# Search among crystals that contain copper for a set mean nearest-neighbour distance

This entry records a search among 9 crystals that contain copper for one with a mean nearest-neighbour distance of 1.9381 Å, within 0.0300 Å. Candidates are calculated one after another with PBE, using the unnamed code.

For each candidate, the mean atomic mass is known in advance:

```
candidate           mean atomic mass (u)
Cu2GeSe3 (Cc)                         73
InCuO (Pma2)                          65
SrCu2O3 (Pmmn)                        44
ZrCu (R-3m)                           77
CuPt (R-3m)                          129
Al2NiCu5 (Pn-3m)                      54
Sr2InCu3O7 (Pmmm)                     46
Ba2NaCu2AgO4 (P-1)                    60
CuAsH2O4 (Pna2_1)                     26
```

Candidates are picked using a trend seen in earlier results for crystals that contain copper, where a higher mean atomic mass mostly goes with a larger mean nearest-neighbour distance. The search starts with Cu2GeSe3, which gives 2.4155 Å. This is too high, so a crystal with a lower mean atomic mass is tried next: SrCu2O3, whose mean atomic mass is 44 u. It gives 2.0272 Å. The result exceeds the target, so a crystal with a lower mean atomic mass is needed. CuAsH2O4, with 26 u, gives 1.3757 Å. Search closed after three runs. On the evidence gathered, the wanted mean atomic mass should lie between 26 u and 44 u. None of the candidates not yet calculated falls in that window. Of those calculated, SrCu2O3 came nearest, at 2.0272 Å.